Finding a crystal with a given bulk modulus among crystals that contain cadmium

This study searches among 11 crystals that contain cadmium for one with a bulk modulus of 126.6 GPa, to within 2.0 GPa, calculating candidates one by one with PET-MAD-S 1.6 in UPET 0.3.1. The mean nearest-neighbour distance of each candidate is already known from earlier calculations and is listed in the table below.

| candidate | structure | mean nearest-neighbour distance (Å) |
|---|---|---|
| NaCd3 | Cu3Au type | 3.179 |
| CdAg2Au | P-3m1 | 2.919 |
| KLaCd4 | F-43m | 3.211 |
| HfCdMoO6 | P312 | 1.980 |
| Ca4Li2ZnCd | R-3m | 3.264 |
| SrCdF4 | R-3m | 2.354 |
| ZnCd2HgSe4 | Cm | 2.558 |
| Mg5Cd3S8 | P-42m | 2.469 |
| Cd4Hg2Te4SeS | C2 | 2.720 |
| Cd3SbP | Pmm2 | 2.737 |
| AlCd | R-3m | 2.968 |

In earlier results for crystals that contain cadmium, candidates with a larger mean nearest-neighbour distance have mostly had a lower bulk modulus. This is used here to narrow the choice. The first calculation, for Cd3SbP, yields a bulk modulus of 45.8 GPa. The value is below the target. The next candidate therefore has a smaller mean nearest-neighbour distance: HfCdMoO6, at 1.980 Å, gives 126.0 GPa. The result falls within the tolerance, so this crystal is the one sought, found after two runs.